The task is to locate the strain along [1-100] under uniaxial stress at which MoSe2 (P6_3/mmc) reaches a minimum direct gap of 2.607 eV, with a tolerance of 0.006 eV. Calculations were done with PBE0@PBE in GPAW. Before these calculations, all structures were relaxed using rev-vdW-DF2. Runs are available only at 0, +0.8, +1.6 and +2.4 %.

First, at 0 %: 2.681 eV. Run one was made at the end of the range and returned too high a value. That leaves settings on one side only. +0.8 % comes next and gives 2.644 eV. A straight line through the last two runs reaches the target at about +1.60 %. The nearest available setting is +1.6 %, which gives 2.606 eV. Since this is within tolerance, the search ends after three runs.